Picking a crystal by formation energy among crystals that contain cobalt

Task: among 13 crystals that contain cobalt, find one with a formation energy of -0.2195 eV/atom, within 0.0200 eV/atom. Each candidate is calculated separately with PBEsol in Quantum ESPRESSO 7.5. The mean atomic mass of each candidate is already known and is listed below:

```json
[
  {"candidate": "Fe6CoNi5", "structure": "P4/mmm", "mean atomic mass (u)": 57.29},
  {"candidate": "CoNi2Si2Ge", "structure": "Pm", "mean atomic mass (u)": 50.85},
  {"candidate": "Fe5Co4Pd", "structure": "P4/mmm", "mean atomic mass (u)": 62.14},
  {"candidate": "Co3NiSi8", "structure": "Pmmm", "mean atomic mass (u)": 38.35},
  {"candidate": "CoPd", "structure": "CsCl type", "mean atomic mass (u)": 82.68},
  {"candidate": "CoPt2", "structure": "I4/mmm", "mean atomic mass (u)": 149.70},
  {"candidate": "Nb2Co3Ir3", "structure": "P-4m2", "mean atomic mass (u)": 117.41},
  {"candidate": "Co2NiB", "structure": "Pnma", "mean atomic mass (u)": 46.84},
  {"candidate": "CoNiPt", "structure": "P4/nmm", "mean atomic mass (u)": 104.24},
  {"candidate": "CoCu4O5", "structure": "P3m1", "mean atomic mass (u)": 39.31},
  {"candidate": "TaCoIrRu", "structure": "Pmmm", "mean atomic mass (u)": 133.29},
  {"candidate": "CoNiPt2", "structure": "P3m1", "mean atomic mass (u)": 126.95},
  {"candidate": "ZrCo2PbO6", "structure": "P4/mmm", "mean atomic mass (u)": 51.23}
]
```

In earlier results for crystals that contain cobalt, crystals with a higher mean atomic mass mostly show a higher formation energy. That is the rule used here to select candidates.

The search begins with CoPd, whose formation energy is 0.2071 eV/atom. Too high. A lower mean atomic mass is needed, so Co2NiB (46.84 u) is next, giving -0.2132 eV/atom. This crystal matches the target of -0.2195 eV/atom within the tolerance, so it is the one we were looking for.